Worked example: a target minimum direct gap among crystals of space group Pmm2 that contain phosphorus

Find, among 15 crystals of space group Pmm2 that contain phosphorus, one with a minimum direct gap of 0.33 eV within 0.05 eV. Each candidate is calculated in turn with PBE in FLEUR MaX-R8.1. The geometries come from an earlier relaxation with another method, PBEsol.

Known beforehand is the mean atomic mass of every candidate:

\begin{tabular}{lr}
\hline
candidate & mean atomic mass (u) \\
\hline
Al4As3P & 45.5 \\
AlTlAsP & 84.3 \\
Mg3AsP & 35.8 \\
Al2In2Sb3P & 85.0 \\
Al4Bi2SbP & 84.8 \\
LuGaAsP & 87.6 \\
Al4SbAsP2 & 45.8 \\
Ca3SbP & 54.6 \\
AlInAsP & 61.9 \\
AlInSbP & 73.6 \\
AlGa3P4 & 45.0 \\
AlGaAsP & 50.7 \\
Al4SbAs2P & 51.3 \\
AlGaSbP & 62.4 \\
GaIn3P4 & 67.3 \\
\hline
\end{tabular}

Use the trend found earlier for crystals of space group Pmm2 that contain phosphorus: a higher mean atomic mass mostly means a smaller minimum direct gap.

The first candidate is AlGaSbP, with a minimum direct gap of 0.40 eV. Too high, so the next pick has a higher mean atomic mass: GaIn3P4, 67.3 u, giving 0.81 eV. GaIn3P4 goes the wrong way, contrary to the rule of thumb. So mean atomic mass is not the whole story. We go on. Since the value is too high, Al4Bi2SbP follows, its mean atomic mass being higher at 84.8 u. It yields 0.27 eV. By a straight line through the last two points, the target needs a mean atomic mass near 82.9 u. AlTlAsP, with 84.3 u, is closest among the rest and yields 0.16 eV. With AlTlAsP, the result departs from the target despite the rule of thumb. Mean atomic mass is therefore not everything, and we proceed. Since the value is too low, AlInSbP follows, its mean atomic mass being lower at 73.6 u. It yields 0.32 eV. This is the one looked for. It agrees with 0.33 eV within the tolerance.